At which biaxial strain in the (001) plane does the strain normal to the plane of In6As4PN (Pmm2) hit 1.62 %, within 0.30 %? We find out by running PBEsol calculations in VASP 6.6.1. The settings available for runs are -2.4, -1.2, +1.2 and +2.4 %, and only those.

We start at +2.4 % and get -2.97 %. So far the result is too low. We know that a crystal that is stretched in a plane usually gets thinner across it, so that points to -1.2 % as the next setting. It gives 1.43 %. That is inside the tolerance, so the search stops here after two runs.